Tuning the band gap of Li4BrCl3 (C2/m) by biaxial strain in the (001) plane

Goal: find the biaxial strain in the (001) plane at which Li4BrCl3 (C2/m) has a band gap of 6.73 eV, within 0.01 eV. We use HSE06@PBE calculations in GPAW 26.7.0. The crystal structures were relaxed with PBEsol before these calculations. The data set covers -1.5, 0, +1.5 and +3 % and no other settings.

Run 1 is at 0 %. The result is 6.80 eV. This is above the target, and the direction is not yet known. The next run is at +1.5 % and gives 6.73 eV. This matches the target of 6.73 eV within the tolerance. The search stops after two runs.